Screening films with (11-20) faces that contain fluorine by electron affinity

We look for an electron affinity of 0.92 eV, within 0.10 eV, among 10 films with (11-20) faces that contain fluorine. One crystal is calculated at a time. The method is PBE, and the program is VASP 6.6.1. The table below lists the mean nearest-neighbour distance of each candidate. These values come from earlier calculations.

```
candidate,crystal structure,film,mean nearest-neighbour distance (Å)
NaInF4(11-20),R-3m,7.8 Å,2.139
CsRbF2(11-20),R-3m,8.4 Å,2.755
CsSbF6(11-20),R-3,12.2 Å,2.075
LuF3(11-20),P-3m1,7.7 Å,2.129
RbAsF6(11-20),R-3,7.8 Å,1.928
CsLaNF(11-20),R3m,7.7 Å,2.462
CsBiF6(11-20),R-3,8.2 Å,2.166
NaYF4(11-20),R-3m,3.9 Å,2.175
KCaCO3F(11-20),P-6m2,5.2 Å,1.799
BaSrF4(11-20),R-3m,6.4 Å,2.519
```

Candidates are chosen with one trend in mind. In earlier results for films with (11-20) faces that contain fluorine, those with a larger mean nearest-neighbour distance mostly show a smaller electron affinity.

The first crystal tried is NaInF4(11-20), with an electron affinity of 4.02 eV. The last result is too high. A larger mean nearest-neighbour distance should help, so BaSrF4(11-20) (2.519 Å) is calculated. It gives 0.97 eV. This crystal reaches 0.92 eV within the tolerance. The search stops here.